I searched for the thickness of a film with (110) faces that gave ZnO (zinc blende) an electron affinity of 4.568 eV within 0.010 eV, calculating each setting with r2SCAN in VASP. Only the settings 6.4, 8, 9.7 and 11.3 Å were available for runs, so I could not check anything in between.

Starting at 8 Å, I got 4.460 eV.

The result fell short of the target, and I did not yet know which way to go, so I ran 6.4 Å next to find out. It gave 4.383 eV.

The last step had gone the wrong way, so the next run was at 11.3 Å, on the other side. It gave 4.635 eV.

The results at 8 Å and 11.3 Å bracketed the target, so I ran 9.7 Å next, between them, and got 4.563 eV.

That matched the target of 4.568 eV within the tolerance, so I stopped.

Below is the full list of runs, in the same order as they were made.

| thickness (Å) | electron affinity (eV) |
|---|---|
| 8 | 4.460 |
| 6.4 | 4.383 |
| 11.3 | 4.635 |
| 9.7 | 4.563 |